This entry tracks a search over biaxial strain in the (0001) plane for Hf2TiTa2Se10 (P3m1). The target is a density of 7.613 g/cm³ within 0.009 g/cm³, and each run uses PBE+D3(BJ) in VASP 6.6.1. We can run at 0, +0.5, +1 and +1.5 %, with nothing in between.

A first run is made at 0 % and gives 7.795 g/cm³. Because stretching a crystal usually lowers its density, a value that is too high means stepping toward +0.5 %. Result: 7.735 g/cm³. Fitting a straight line to the last pair of runs points to about +1.52 %. At +1.5 %, the nearest setting on offer, the result is 7.618 g/cm³. That is within tolerance, so the search stops here.

Below is the full list of runs, kept in the order in which they were done.

```
strain (%)	density (g/cm³)
0	7.795
0.5	7.735
1.5	7.618
```